# Dependence of the density of Ta3Nb3Ru2C4 (P-3m1) on strain along [1-100] under uniaxial stress

A search was made for the strain along [1-100] under uniaxial stress that brought the density of Ta3Nb3Ru2C4 (P-3m1) to 11.250 g/cm³, within 0.010 g/cm³, using calculations with PBE in VASP 6.6.1. The calculations were restricted to -2, -1, 0, +1 and +2 %, and no other settings were available.

The initial setting was 0 %, for which 11.308 g/cm³ was obtained.

The current value was too high, and because stretching a crystal usually lowers its density, the search turned to the side this implied. At +1 % the result was 11.253 g/cm³. This met the target of 11.250 g/cm³ within the tolerance, and no further runs were made.